There are 14 crystals that contain indium to choose from. We want one whose maximum zone-centre phonon frequency without LO shift is 255.7 cm⁻¹, within 20.0 cm⁻¹, and we calculate one candidate at a time with MACE-MPA-0 in MACE.

Earlier calculations provide a useful starting point. The table lists the mean nearest-neighbour distance of every candidate.

```
candidate	structure	mean nearest-neighbour distance (Å)
InCuSn2O6	R3	2.0582
YInAu2	Heusler	3.0401
Sc2Al2InN5	R-3m	2.1832
In2Cd2O5	P6_3/mmc	2.1909
InNiSn2	P-6m2	2.7094
ScGa2InSe6	Imm2	2.5564
Sc4GaInN6	Pm	2.1988
ScIn3Cu4O8	C2/m	1.9379
Ga4InP5	I-4	2.4075
ScAlIn2O6	R3	2.0067
ScGaIn2O6	P-6m2	2.0557
Ti3InN	Pm-3m	2.2797
In4SiO8	C2/m	1.9858
Cr2InAgO8	I-4	1.7901
```

We can make use of earlier results for crystals that contain indium. In those, the mean nearest-neighbour distance and the maximum zone-centre phonon frequency without LO shift mostly move in opposite directions, so a larger mean nearest-neighbour distance points to a lower maximum zone-centre phonon frequency without LO shift.

First in line is In2Cd2O5. The calculated maximum zone-centre phonon frequency without LO shift is 546.3 cm⁻¹. The value is above the target. We therefore choose InNiSn2, which has a larger mean nearest-neighbour distance of 2.7094 Å, and obtain 179.0 cm⁻¹. Following the straight line through the last two results leads to a mean nearest-neighbour distance near 2.6011 Å. The best match left is ScGa2InSe6, at 2.5564 Å. Its value is 267.5 cm⁻¹. This is within the tolerance of the target, so this crystal is the one we were looking for.